Among 13 films with (11-20) faces, one is sought whose surface energy lies within 0.080 J/m² of 1.018 J/m². Candidates are calculated one after the other, using SevenNet-0+D3(BJ) in SevenNet. Earlier calculations give the mean nearest-neighbour distance of each candidate. They are listed below.

| candidate | crystal structure | film | mean nearest-neighbour distance (Å) |
|---|---|---|---|
| SiC(11-20) | R3m | 6.2 Å | 1.723 |
| LiAlO2(11-20) | R-3m | 8.4 Å | 1.885 |
| CaIn2P2(11-20) | P6_3/mmc | 4.0 Å | 2.578 |
| AlInCdO4(11-20) | R3m | 6.7 Å | 1.977 |
| KBrO3(11-20) | R3m | 11.8 Å | 1.903 |
| GaAlSb2(11-20) | P3m1 | 6.5 Å | 2.650 |
| BaCaS2(11-20) | R-3m | 8.5 Å | 2.806 |
| CdZnS2(11-20) | P3m1 | 5.9 Å | 2.348 |
| AlGa2N3(11-20) | P3m1 | 7.9 Å | 1.877 |
| HgCdSe2(11-20) | P3m1 | 6.6 Å | 2.620 |
| ZnGaTlO4(11-20) | R3m | 8.5 Å | 1.979 |
| ZnCdSe2(11-20) | P3m1 | 6.2 Å | 2.476 |
| MgZnO2(11-20) | P3m1 | 4.9 Å | 1.919 |

Earlier results for films with (11-20) faces show that a larger mean nearest-neighbour distance mostly goes with a lower surface energy. This guides the choice of candidates.

The search starts with CaIn2P2(11-20). The result is 0.843 J/m². The value falls short. Moving to a smaller mean nearest-neighbour distance, the next candidate is ZnCdSe2(11-20) (2.476 Å). It gives 0.449 J/m². ZnCdSe2(11-20) did not behave as the rule of thumb expects. Its result went further from the target. So the mean nearest-neighbour distance alone does not decide. Since the value is below the target, the next choice is CdZnS2(11-20), whose mean nearest-neighbour distance is smaller at 2.348 Å. The result is 0.565 J/m². A straight line through the last two results puts the target at a mean nearest-neighbour distance of about 1.848 Å. Of the candidates left, AlGa2N3(11-20) comes nearest, with 1.877 Å. It gives 2.213 J/m². The result is above the target. The next candidate should have a larger mean nearest-neighbour distance. ZnGaTlO4(11-20), at 1.979 Å, gives 1.007 J/m². The crystal meets the target. No further candidates are needed.